The task is to find a crystal with a maximum zone-centre phonon frequency without LO shift of 827.1 cm⁻¹, within 20.0 cm⁻¹, among 10 crystals that contain strontium. Calculations run one by one with PBEsol in the unnamed plane-wave code.

Earlier calculations give the mean nearest-neighbour distance for every candidate. These values are listed here.

```
candidate           mean nearest-neighbour distance (Å)
BaSrHfTiO6 (Pmmm)                                 2.153
SrHfAl2O6 (R32)                                   1.953
Sr2NbBiO6 (P4/mmm)                                2.217
SrBiSbO6 (P312)                                   2.080
Sr3ZrSn2O9 (Pmm2)                                 2.184
Sr2SiGeO6 (Fm-3m)                                 1.988
SrSi2Sn2 (P-3m1)                                  2.787
BaSrMg4Sb4 (P2/m)                                 2.973
Sr2ZnWO6 (I4/m)                                   2.063
SrAlGe (P-6m2)                                    2.783
```

Earlier results for crystals that contain strontium show a trend. Those with a larger mean nearest-neighbour distance mostly have a lower maximum zone-centre phonon frequency without LO shift. This guides the choice of the next candidate.

First: BaSrMg4Sb4. Result: 259.3 cm⁻¹. That is too low. Next comes a crystal with a smaller mean nearest-neighbour distance: Sr2ZnWO6, at 2.063 Å. It gives 829.0 cm⁻¹. This crystal fits. The search is complete after two runs.